For Li3Bi (I4/mmm), the share of Bi replaced by Sb is varied until the maximum zone-centre vibration frequency is within 1.0 cm⁻¹ of 379.6 cm⁻¹. All runs use PBEsol in the unnamed plane-wave code. Runs exist for 0, 33.3, 66.7 and 100 % only. Other settings are not covered.

Run 1: 100 %, result 405.2 cm⁻¹.

The search started at an end of the setting range. That run gave a value above the target, so the remaining candidates all lie on one side of it. 66.7 % is next and gives 398.7 cm⁻¹.

The value moved toward the target but did not reach it, so 33.3 % is tried next. It gives 390.2 cm⁻¹.

The change was in the right direction but short of the target. At 0 %, the result is 380.3 cm⁻¹.

This is within the tolerance, and the search ends.